The question here is at which pressure the band gap of H3C8NOF2 (P2_1/c) reaches 1.85 eV, to within 0.01 eV. We answer it with HISS calculations in the unnamed code. Before these calculations, all structures had been relaxed using r2SCAN+D3(BJ). The runs are restricted to 0, 2, 4 and 6 GPa. No other settings can be used.

A first calculation at 0 GPa yields 1.91 eV. The first run used the setting at one end of the range, and its value came out too high. That leaves only the settings on one side, so 4 GPa is tried next. It gives 1.83 eV. The runs at 0 GPa and 4 GPa lie on either side of the target, so the next one is at 2 GPa, between them, giving 1.85 eV. This meets the target of 1.85 eV within the tolerance, so no further runs are needed.

Here is the full list of runs from this section, in the order they were run.

\begin{tabular}{lr}
\hline
pressure (GPa) & band gap (eV) \\
\hline
0 & 1.91 \\
4 & 1.83 \\
2 & 1.85 \\
\hline
\end{tabular}